# Finding the biaxial strain in the (001) plane that gives Si3Sn (P-4m2) a chosen volume per atom

The question is which biaxial strain in the (001) plane gives Si3Sn (P-4m2) a volume per atom of 23.18 Å³, with a tolerance of 0.05 Å³. Runs with r2SCAN in the unnamed code settle it. Our calculations admit no settings other than -1.6, -0.8, 0, +0.8 and +1.6 %.

At −1.6 %, the starting point, the calculation yields 22.96 Å³.

So far the value is too low. Given that stretching a crystal usually gives it more volume, the search turns to −0.8 %, where the calculation yields 23.20 Å³.

The result is close enough to the target of 23.18 Å³, so no further run is needed.

Interpolating between the runs, we expect exactly 23.18 Å³ at about −0.867 %.